**Volume per atom of Li5PS4Cl2 (Amm2) as a function of strain along [010] under uniaxial stress**

At what strain along [010] under uniaxial stress does Li5PS4Cl2 (Amm2) have a volume per atom of 18.85 Å³, within 0.01 Å³? Calculations with PBE in Quantum ESPRESSO answer this. The data cover the settings -1.5, -0.75, 0, +0.75 and +1.5 % and no others.

At 0 %, the starting point, the result is 18.91 Å³.

Given that stretching a crystal usually gives it more volume, and that the present result is too high, the search continues with -1.5 %. The value there is 18.79 Å³.

On a straight line through the previous two results the target falls at about -0.75 %. Running at -0.75 %, the nearest setting, gives 18.85 Å³.

With that, the result lies within the tolerance, and the search stops after three runs.